Goal of this workflow: among 10 crystals that contain tungsten, find one whose band gap is within 0.1 eV of 1.0 eV. The candidates are calculated one at a time in Quantum ESPRESSO at the LDA level. Structure relaxation was done in an earlier step, using rVV10.

For every candidate the mean atomic mass is known in advance, as shown here.

| candidate | structure | mean atomic mass (u) |
|---|---|---|
| WTe2 | Pmn2_1 | 146.35 |
| ZnWO4 | P2/c | 52.20 |
| WS2 | R3m | 82.65 |
| WSe2 | P6_3/mmc | 113.93 |
| WTe2 | Pa-3 | 146.35 |
| WSnSe2S2 | P3m1 | 87.44 |
| ZnWO4 | I4_1/a | 52.20 |
| WMoS4 | P-6m2 | 68.01 |
| WMoTe4 | P-6m2 | 131.70 |
| WMoTe2S2 | P3m1 | 99.85 |

The search draws on a trend seen in earlier results for crystals that contain tungsten: a higher mean atomic mass mostly comes with a smaller band gap.

For WMoTe2S2, the first candidate, we get 0.4 eV. The result is below the target. Next is WS2, whose mean atomic mass is lower at 82.65 u, and it comes out at 1.0 eV. That matches 1.0 eV within the tolerance, so this crystal is the one, found after two runs.